The task is to find the pressure for which the volume per atom of Sr2TiNbO6 (P4/mmm) equals 12.542 Å³, allowing 0.030 Å³. Runs are done with PBE in Quantum ESPRESSO 7.5. Possible settings for the runs: 0, 2, 4 and 8 GPa only.

First run at 0 GPa: 12.810 Å³. 2 GPa next, because the value is too high and pressure lowers the volume per atom. Result: 12.665 Å³. A straight line through the last two runs reaches the target at about 3.7 GPa. Nearest available setting is 4 GPa, which gives 12.528 Å³. Inside the tolerance, so search finished. Total: three runs.